### Which of the crystals that contain gallium reaches a target effective hole mass

This brief searches 16 crystals that contain gallium for one whose effective hole mass is 1.270 mₑ, to within 0.090 mₑ. Each candidate is calculated in turn with AM05, using SIESTA. The structures used here come from an earlier relaxation with PBEsol. Below, the minimum direct gap of each candidate is given as found in earlier calculations.

```
candidate           minimum direct gap (eV)
Ga5As4P (I-4m2)                         0.9
AlGaO3 (R32)                            4.1
Y2ScGaN4 (R-3m)                         1.3
Ga2BP3 (I-4m2)                          0.6
GaIn2BAs4 (I-4)                         0.6
Sr2NbGaO6 (P4/mmm)                      1.4
AlGa3In2P6 (P3m1)                       0.8
AlGaO3 (C2/m)                           3.4
AlGa6As4P3 (R3m)                        1.1
AlGaIn2P4 (I-4)                         1.6
Al2GaSb2As (I-4m2)                      0.5
YAl2GaN4 (Cm)                           2.7
Y2GaN3 (P3m1)                           1.6
Y5GaN6 (P-6m2)                          1.0
AlGa2N3 (Cm)                            2.7
GaAl3N4 (C2/m)                          2.9
```

Earlier results indicate that, for crystals that contain gallium, the effective hole mass is mostly larger where the minimum direct gap is larger. The choice of candidates follows this pattern.

For Y2GaN3, the first candidate, the calculated effective hole mass is 2.245 mₑ. This is too high, so a crystal with a smaller minimum direct gap is tried next: Ga2BP3, whose minimum direct gap is 0.6 eV. It gives 0.243 mₑ. Next comes AlGa6As4P3, whose minimum direct gap of 1.1 eV is closest to the linear estimate of 1.1 eV. Its result is 0.176 mₑ. The rule of thumb did not hold for AlGa6As4P3, whose result lies further from the target. The minimum direct gap alone does not decide the outcome, and the search continues. To bring the value up, the search moves to a larger minimum direct gap. With 1.4 eV, Sr2NbGaO6 is chosen, and it gives 1.273 mₑ. That matches the target of 1.270 mₑ, so this is the crystal that was sought.